The question is at which biaxial strain in the (001) plane the density of Na4TeO5 (P-1) reaches 3.70 g/cm³, within 0.01 g/cm³. It is answered by calculations with MACE-MPA-0 in MACE 0.3.16. At settings other than 0, +1.2, +2.4 and +3.6 %, no runs could be done.

The calculation at 0 % serves as a starting point and gives 3.84 g/cm³. It is known that stretching a crystal usually lowers its density. With the current value too high, the search therefore moves to +1.2 %, where the result is 3.77 g/cm³.

A straight line fitted through the two latest points meets the target near +2.4 %. The closest setting available, +2.4 %, yields 3.70 g/cm³. The deviation from the target is now within the tolerance, and the search is concluded.